Calculations with r2SCAN in VASP are used to find the pressure at which the change in volume per atom of CuAuO2 (R-3m) comes to -1.36 %, to within 0.20 %. Calculations are available only at 2, 4, 6 and 8 GPa.

The first run, at 8 GPa, gives -4.47 %. A value that is too low at the very edge of the range leaves only one direction open. Accordingly, 4 GPa is tried next, with a result of -2.39 %. A straight line through the two most recent results suggests the target near 2.0 GPa. The closest available setting is at 2 GPa, and there the value is -1.23 %. The value is thus close enough to the target of -1.36 %, and the search concludes.